Which of 12 films with (010) faces had an ionisation energy of 5.79 eV, within 0.04 eV? To find out, we calculated the ionisation energy of one candidate at a time, using PBEsol in GPAW. As a first step, done beforehand, the crystal structures had been relaxed with r2SCAN. Earlier calculations had given us the band gap for each candidate. The table below lists them.

| candidate | crystal structure | film | band gap (eV) |
|---|---|---|---|
| GaIn2SbAs2(010) | Cm | 6.4 Å | 0.34 |
| HgP4(010) | P2_1/c | 10.4 Å | 0.46 |
| BeCd4Te3Se2(010) | Cm | 8.6 Å | 1.62 |
| MgCdHgTe3(010) | Imm2 | 9.2 Å | 1.32 |
| Al3SbPN(010) | Cm | 7.3 Å | 1.07 |
| PbSO3(010) | P2_1/m | 10.6 Å | 2.91 |
| Al2GaSb2As(010) | Imm2 | 12.7 Å | 0.50 |
| SiGeO4(010) | Pc | 7.1 Å | 3.35 |
| GaInTeS2(010) | Imm2 | 7.5 Å | 1.89 |
| BiSeI(010) | Pnma | 6.3 Å | 1.35 |
| Ga6As5P(010) | Cm | 11.9 Å | 0.94 |
| Al3Ga2P5(010) | Cm | 3.9 Å | 2.16 |

Our choice was guided by earlier results for films with (010) faces. In those, a larger band gap had mostly come with a higher ionisation energy.

1. As the first candidate we took GaIn2SbAs2(010). The result was 4.75 eV.
2. Too low. We moved to a crystal with a larger band gap and chose BeCd4Te3Se2(010), at 1.62 eV. Its result was 5.55 eV.
3. A straight line through the last two results gave about 2.00 eV for the band gap we needed. The closest candidate still available was GaInTeS2(010), at 1.89 eV, and it gave 4.99 eV.
4. With GaInTeS2(010) the value went the wrong way, even though the rule of thumb said otherwise. The band gap was clearly not the only factor. We kept searching. Since the value was too low, the next candidate needed a larger band gap. We took PbSO3(010) (2.91 eV), which gave 5.78 eV.

Since this matched the target of 5.79 eV closely enough, we had found the crystal we wanted.